The minimum direct gap across crystals of four elements and the search for a target value

The task is to find, among 11 crystals of four elements, a crystal whose minimum direct gap is 4.005 eV within 0.100 eV. The calculations use PBE in VASP. They are done one candidate at a time.

Previous calculations already give one property for each candidate. That property is the formation energy. The table shows it.

| candidate | structure | formation energy (eV/atom) |
|---|---|---|
| Y2In3BP6 | Cm | -0.375 |
| TaAlSn2O6 | P4/mmm | -2.134 |
| Li2VCo3O8 | R3m | -1.574 |
| HfSi2SnO8 | P3 | -2.512 |
| MgZn2SeS2 | I-4m2 | -0.965 |
| CaCdHg6S8 | P-42m | -0.402 |
| LuTa2AlSe8 | Cm | -0.784 |
| GaInB2N4 | P3m1 | -0.079 |
| Ca2ZrSnO6 | I4/m | -2.735 |
| Sc2ZrS2N2 | P-6m2 | -1.401 |
| Al4In3As3P4 | R3m | -0.382 |

Earlier results on crystals of four elements help here. Where the formation energy is higher, the minimum direct gap is mostly smaller. The next candidate is chosen on this basis.

1. The search begins with Li2VCo3O8, which gives 0.462 eV.
2. The last result is too low. So the next candidate has a lower formation energy: Ca2ZrSnO6, at -2.735 eV/atom. It gives 4.053 eV.

This crystal is the one sought. The search took two runs.